A crystal with a chosen density of states near the Fermi level among films that contain tantalum

For 11 films that contain tantalum I look for a density of states near the Fermi level of 1.75 states/eV per atom, allowing 0.04 states/eV per atom. The density of states near the Fermi level is calculated in Quantum ESPRESSO with PBEsol, one candidate after another.

Earlier calculations give the following values of mean nearest-neighbour distance for the candidates.

<table>
<tr><th>candidate</th><th>crystal structure</th><th>film</th><th>mean nearest-neighbour distance (Å)</th></tr>
<tr><td>Ta2AsP(010)</td><td>Imm2</td><td>5.1 Å</td><td>2.506</td></tr>
<tr><td>HfTa3(010)</td><td>Cmmm</td><td>4.7 Å</td><td>2.736</td></tr>
<tr><td>TaVN2(11-20)</td><td>P-6m2</td><td>8.5 Å</td><td>2.032</td></tr>
<tr><td>Ta4V(010)</td><td>Fmmm</td><td>4.6 Å</td><td>2.647</td></tr>
<tr><td>TaMo2(100)</td><td>Fmmm</td><td>7.9 Å</td><td>2.629</td></tr>
<tr><td>TaNbP2(010)</td><td>Pmm2</td><td>11.6 Å</td><td>2.466</td></tr>
<tr><td>TaNb2N3(010)</td><td>Cm</td><td>7.3 Å</td><td>2.127</td></tr>
<tr><td>TaInS2(11-20)</td><td>P-6m2</td><td>6.6 Å</td><td>2.498</td></tr>
<tr><td>TaNbC2(11-20)</td><td>P-6m2</td><td>6.1 Å</td><td>2.099</td></tr>
<tr><td>TiTa2C3(001)</td><td>Immm</td><td>14.0 Å</td><td>2.156</td></tr>
<tr><td>Ta3WC2(10-10)</td><td>–</td><td>11 Å, W at the surface</td><td>2.131</td></tr>
</table>

For films that contain tantalum, earlier results show that a higher density of states near the Fermi level mostly comes with a larger mean nearest-neighbour distance. This guides my choice among the candidates.

TaVN2(11-20) comes first and gives 0.39 states/eV per atom.

That is too low, so I turn to a crystal with a larger mean nearest-neighbour distance: HfTa3(010), whose mean nearest-neighbour distance is 2.736 Å. It gives 1.76 states/eV per atom.

This crystal meets the target of 1.75 states/eV per atom, so the search ends here.